Among 12 crystals that contain gallium, the search is for a crystal with a transverse speed of sound of 3.8 km/s, within 0.1 km/s, and the candidates are taken one by one and calculated with r2SCAN using VASP 6.6.1.

As a starting point, the table below collects the mean nearest-neighbour distance of each candidate, as obtained in earlier calculations.

```
candidate     structure  mean nearest-neighbour distance (Å)
GaInP2             P3m1                                2.413
AlGa2Sb3          I-4m2                                2.663
Ga2CdGeAs4        I-42m                                2.470
GaInP2              R3m                                2.409
GaAs        zinc blende                                2.454
Al2GaInN4         P-4m2                                1.940
Nb2GaInO8            P2                                1.935
ScGaO3              R3c                                1.964
Ga3InN4              Cm                                1.971
GaHgSbSe            R3m                                2.560
GaInSb2            P3m1                                2.710
VGaO4              Cmcm                                1.752
```

For crystals that contain gallium, earlier results indicate that a larger mean nearest-neighbour distance mostly comes with a lower transverse speed of sound. This relation is used to direct the search. The search opens with GaInP2 (P3m1), for which the transverse speed of sound comes to 3.1 km/s. With the value too low, the next choice is Ga3InN4, which has a smaller mean nearest-neighbour distance of 1.971 Å and gives 3.8 km/s. It follows that this is the crystal being looked for, found after two runs.